Target for this search: a gap between filled and empty levels of 4.436 eV for AgCSN (Pnnm), within 0.010 eV, set by choosing the share of S replaced by Se. The runs are done with RS-DDH in the unnamed code. These results rest on structures relaxed earlier with HSE06. Runs are possible only at the following settings: 0, 6.25, 12.5 and 25 %.

The search begins at 25 %, which gives 4.247 eV.

Too low at the extreme setting means the remaining settings are all on one side. The next run uses 12.5 % and returns 4.379 eV.

From the last two runs, a straight line puts the target at about 7.1 %. Closest to that is 6.25 %, with a result of 4.438 eV.

That is close enough to 4.436 eV, and the search stops after three runs.

Listed here, in the order they were made, are all the runs covered in this report.

```json
[
  {"share replaced (%)": 25, "gap between filled and empty levels (eV)": 4.247},
  {"share replaced (%)": 12.5, "gap between filled and empty levels (eV)": 4.379},
  {"share replaced (%)": 6.25, "gap between filled and empty levels (eV)": 4.438}
]
```